## Searching among nitrogen interstitials for a chosen defect formation energy

We want a crystal with a defect formation energy of 1.45 eV, to within 0.20 eV, from a list of 12 nitrogen interstitials. The calculations, with PBEsol in the unnamed plane-wave code, go one candidate at a time.

Earlier calculations already provide the maximum shift of a host atom of each candidate, as listed below.

| candidate | crystal structure | defect | max. shift of a host atom (Å) |
|---|---|---|---|
| Hf3Ge2 | P4/mbm | N interstitial, cell of 31 atoms | 0.23 |
| CuAu5Sn6 | R-3 | N interstitial, cell of 25 atoms | 0.39 |
| Y3Au4 | R-3 | N interstitial, cell of 29 atoms | 0.30 |
| Sc2GaIn2N5 | R3m | N interstitial, cell of 31 atoms | 0.61 |
| Co3W | P6_3/mmc | N interstitial, cell of 25 atoms | 0.19 |
| TaVC2 | P4/mmm | N interstitial, cell of 33 atoms | 0.37 |
| Mg3ZnSi4N8 | P1 | N interstitial, cell of 33 atoms | 0.73 |
| Ta2NbC3 | P-3m1 | N interstitial, cell of 25 atoms | 0.20 |
| Ge3N4 | P6_3/m | N interstitial, cell of 43 atoms | 0.48 |
| NbSi2 | P6_422 | N interstitial, cell of 28 atoms | 0.32 |
| SrAuSi3 | I4mm | N interstitial, +0.75% biaxial strain in the (001) plane, cell of 26 atoms | 0.41 |
| HfH2 | I4/mmm | N interstitial, cell of 25 atoms | 0.15 |

For nitrogen interstitials, earlier results suggest a useful rule: where the maximum shift of a host atom is larger, the defect formation energy is mostly higher too. This helps decide which candidate to try.

We start with the N interstitial in HfH2. Its defect formation energy is −0.02 eV. Too low, so we move to a larger maximum shift of a host atom. The choice is the N interstitial in Y3Au4, whose maximum shift of a host atom is 0.30 Å, and its result is −0.48 eV. Against expectation, the result for the N interstitial in Y3Au4 is further from the target than before. The maximum shift of a host atom is only part of the story, and the search proceeds. Since the value falls short, the search moves to the N interstitial in Ge3N4, whose maximum shift of a host atom of 0.48 Å is larger. It gives 4.45 eV. A straight line through the last two results puts the target at a maximum shift of a host atom of about 0.37 Å. Of the candidates left, the N interstitial in TaVC2 comes nearest (0.37 Å), and it gives 3.68 eV. The result is above the target. Turning to a crystal with a smaller maximum shift of a host atom, we pick the N interstitial in NbSi2 (0.32 Å) and get 1.46 eV. The value now falls within the accepted range around the target, so this is the crystal the search was after.